The target is a maximum zone-centre phonon frequency without LO shift of 390.1 cm⁻¹, within 20.0 cm⁻¹, among 13 crystals of space group I4mm that contain oxygen. Each candidate's maximum zone-centre phonon frequency without LO shift is calculated in turn with PBEsol in VASP 6.6.1.

The mean nearest-neighbour distance for each candidate, from earlier calculations:

| candidate | mean nearest-neighbour distance (Å) |
|---|---|
| ZrTiGe2O6 | 1.949 |
| ScBiTeO2 | 2.394 |
| BaSrTiO4 | 2.155 |
| SrLaInO4 | 2.165 |
| TiSnPb2O6 | 2.076 |
| Ca4SbPO | 2.570 |
| SrLaGaO4 | 2.104 |
| SrLaAlO4 | 2.076 |
| TaNbO5 | 1.903 |
| TaSbO5 | 1.902 |
| HfTiGe2O6 | 1.955 |
| KNa2AuO2 | 2.196 |
| CaLaAlO4 | 2.042 |

Earlier results for crystals of space group I4mm that contain oxygen show that those with a larger mean nearest-neighbour distance mostly have a lower maximum zone-centre phonon frequency without LO shift. I used this to choose the candidates.

The first candidate is SrLaAlO4, with a maximum zone-centre phonon frequency without LO shift of 672.1 cm⁻¹. The result is above the target, so I took ScBiTeO2, with a larger mean nearest-neighbour distance of 2.394 Å. It gives 475.6 cm⁻¹. A straight line through the last two results puts the target at a mean nearest-neighbour distance of about 2.532 Å. Of those left, Ca4SbPO comes nearest (2.570 Å), and it gives 397.1 cm⁻¹. This crystal is the one being sought, so the search ends after three runs.